The question is at which biaxial strain in its plane the mean nearest-neighbour distance of WMoS4 (single layer) reaches 2.420 Å, within 0.001 Å. It is answered by PBE calculations in VASP 6.6.1. Runs can be performed at the following settings only: -0.5, 0, +0.5 and +1 %.

A first run at -0.5 % gives 2.410 Å. Because stretching a crystal usually moves its atoms apart, a value that is too low indicates on which side the next setting should lie. The setting +0.5 % was taken and yielded 2.417 Å. From a straight line through the last two results, the target is expected near +0.93 %. The run is made at +1 % and gives 2.420 Å. The result lies close enough to the target, and no further runs are needed. In total, three runs were made.